Which of the 11 crystals that contain oxygen has a band gap within 0.1 eV of 2.9 eV? I calculated the candidates in turn with PBE, using SIESTA 5.4.2. The formation energy of each candidate is known from earlier calculations and is listed below.

| candidate | structure | formation energy (eV/atom) |
|---|---|---|
| TiNbO4 | P-4m2 | -2.7274 |
| Ta2Cd2O7 | Fd-3m | -2.3267 |
| Sc2TaNbO8 | C2 | -3.1685 |
| KLaCrO4 | Cmcm | -2.4646 |
| ZrMnO3 | R3c | -2.7194 |
| SrZr2PbO6 | P4mm | -2.9600 |
| NiAgO2 | P6_3/mmc | -0.6577 |
| GeO2 | P4_12_12 | -1.4248 |
| LuScTa2O8 | I-4 | -3.2407 |
| Ba2Au3Bi3O8 | R32 | -1.0460 |
| Li2PdO2 | Immm | -1.3935 |

For crystals that contain oxygen, previous results indicate that the formation energy and the band gap tend to move in opposite directions: where the formation energy is higher, the band gap is mostly smaller. This informs the order of candidates. Starting with TiNbO4, the result is 0.0 eV. Too low, so LuScTa2O8 was next, as its formation energy of -3.2407 eV/atom is lower. The result was 3.8 eV. A linear estimate from the last two points places the target near a formation energy of -3.1191 eV/atom. The closest remaining candidate is Sc2TaNbO8, at -3.1685 eV/atom, which yielded 3.2 eV. Since the result is above the target, I chose a crystal with a higher formation energy, namely SrZr2PbO6 (-2.9600 eV/atom), which gave 3.0 eV. This crystal is therefore the one that was sought.